The target was an ionisation energy of 5.773 eV, within 0.060 eV, and the candidates were 9 films with (11-20) faces. I calculated them one at a time with LDA in CP2K 2026.2. All structures had been relaxed with PBE first, and the calculations here were done on those. The table below lists the band gap of each candidate, taken from earlier calculations.

```
candidate            crystal structure              film  band gap (eV)
ScGaN2(11-20)                     P3m1             8.5 Å           1.72
Ga5As2P3(11-20)                    R3m             7.9 Å           1.11
ZnS(11-20)                         R3m             3.8 Å           2.95
Al3InP4(11-20)                    P3m1             9.9 Å           1.56
GaAlP2(11-20)                     P3m1            11.7 Å           1.42
GaAlN2(11-20)                     P3m1             6.3 Å           2.15
Al2Ga3Sb3As2(11-20)                R3m             6.4 Å           0.20
Si3SnC4(11-20)                    P3m1             8.1 Å           0.19
Ge(11-20)                          R-3  12.5 Å, H-capped           0.25
```

Earlier results for films with (11-20) faces showed that those with a larger band gap mostly had a higher ionisation energy, so I used that to guide the choice. The first candidate was ZnS(11-20), and its ionisation energy came out as 6.259 eV. That was too high, so I took a crystal with a smaller band gap next: GaAlN2(11-20), with a band gap of 2.15 eV. It gave 6.141 eV. The result was above the target, so the next candidate needed a smaller band gap. I chose ScGaN2(11-20) (1.72 eV), which gave 4.658 eV. After three runs, I stopped the search with nothing found. The target was 5.773 eV. The results and the search rule put the wanted band gap between 1.72 eV and 2.15 eV, and no candidate left untried had a band gap there. The nearest we got was GaAlN2(11-20), with 6.141 eV.